Screening crystals that contain oxygen for a desired band gap

Among 13 crystals that contain oxygen, one with a band gap of 1.184 eV within 0.100 eV is sought. Candidates are calculated one after the other with LDA using the unnamed code.

Values of the formation energy, obtained in earlier calculations, are available for all candidates and are given below.

```
candidate,structure,formation energy (eV/atom)
MoSO6,P42_12,-1.399
Zn3CdO4,C2/m,-1.448
CaZn3O4,C2/m,-1.992
CaWO4,I4_1/a,-2.966
ScAlIn2O6,Cm,-2.632
Bi2SeO2,I4/mmm,-1.171
LiAlO2,P6_3/mmc,-2.836
YInCdO4,R3m,-2.242
Si3GeO8,P3m1,-2.744
Li8TiO6,P6_3cm,-2.428
YScO3,R-3c,-3.619
LaNb2AlO8,C2,-3.157
WSb2O6,Aea2,-1.986
```

As earlier results for crystals that contain oxygen show, those with a higher formation energy mostly have a smaller band gap, and this relationship informs the order in which candidates are examined. For CaZn3O4, the first crystal considered, the band gap comes out as 1.710 eV. To lower the result, a candidate with a higher formation energy is selected, namely WSb2O6 (-1.986 eV/atom). It yields 1.134 eV. The deviation from the target lies within the tolerance. This crystal is accordingly the one sought, found after two runs.